Which biaxial strain in the (0001) plane yields a volume per atom of 11.84 Å³ (within 0.03 Å³) for Sc2GaInO6 (P-3m1)? We answer with PBEsol calculations in VASP. The set of possible settings consists of -2, -1, 0, +1 and +2 % and nothing in between.

The first run, at +2 %, gives 12.50 Å³.
The current result is too high. We use the fact that stretching a crystal usually gives it more volume and choose 0 % as the next setting. This run gives 12.18 Å³.
Through the last two results, a straight line hits the target near -2.1 %. At -2 %, the nearest setting we can use, we get 11.85 Å³.
This matches the target 11.84 Å³ within the tolerance, so no further run is needed. The search uses three runs.